To find the strain along [1-100] under uniaxial stress that gives Al2O3 (R-3c) a band gap of 5.5 eV (within 0.1 eV), I ran VASP with PBEsol at several settings. Keep in mind that the settings are limited to 0, +1.5, +3 and +4.5 %.

First I tried 0 %. The result was 6.0 eV. The value from the first run was too high, and that run already used an extreme setting. So the search can only go one way. +1.5 % comes next and gives 5.9 eV.

That went the right way, but not far enough. Next was +3 %, further on. It gave 5.7 eV. A linear estimate from the last two runs puts the target near +4.5 %. I used +4.5 %, the closest setting available. The result was 5.5 eV. So +4.5 % does it, with 5.5 eV. In total I needed four runs.